### Search over biaxial strain in the (0001) plane for a target in-plane stress of SiGe (R-3m)

Target: an in-plane stress of 0.988 GPa (tolerance 0.200 GPa) for SiGe (R-3m), to be reached by adjusting the biaxial strain in the (0001) plane. Method Tersoff, code LAMMPS 22 Jul 2025. Calculations are limited to -1, -0.5, +0.5 and +1 %.

The first run, at -0.5 %, gives -1.021 GPa. Value too low. The correction follows from the fact that more stretching needs more tensile stress, so +0.5 % is run next and gives 0.987 GPa. This is within the tolerance, and the search ends after two runs.